The target is a minimum direct gap of 0.990 eV, with a tolerance of 0.050 eV, among 9 crystals of space group R3m. Each candidate is calculated separately with revTPSS in VASP 6.6.1. All geometries come from an earlier relaxation with r2SCAN.

The table below gives the known mean atomic mass of each candidate.

| candidate | mean atomic mass (u) |
|---|---|
| Zn5Te4Se | 91.63 |
| LiNO3 | 13.79 |
| K4ZnAsP | 46.81 |
| Al3Ga2Sb4P | 73.84 |
| Na4ZnAsP | 37.61 |
| Rb4ZnAsP | 73.31 |
| ScZnInO4 | 41.31 |
| Cs4ZnAsP | 100.42 |
| Cd5Te4Se | 115.14 |

For crystals of space group R3m, earlier results link a higher mean atomic mass to a smaller minimum direct gap in most cases. This is used to pick the next candidate. First up is K4ZnAsP. Its minimum direct gap comes out at 1.096 eV. To bring the value down, the next candidate has a higher mean atomic mass: Rb4ZnAsP (73.31 u). The result is 1.034 eV. That matches the target within the tolerance, so the search stops with this crystal.